# Finding the share of Zn replaced by Mg that gives ZnO (wurtzite) a desired linear thermal expansion coefficient at 300 K

Suppose we need the linear thermal expansion coefficient at 300 K of ZnO (wurtzite) to be 4.53 ×10⁻⁶/K, within 0.02 ×10⁻⁶/K. Calculations with PBEsol in VASP tell us which share of Zn replaced by Mg achieves this. Calculations are available only at the following settings: 0, 25, 50, 75 and 100 %.

The search opens with a run at 25 %, which gives 3.59 ×10⁻⁶/K.

Being below the target, this result calls for a second run to find the trend. At 75 % we obtain 4.53 ×10⁻⁶/K.

This is within the tolerance, so the search ends here after two runs.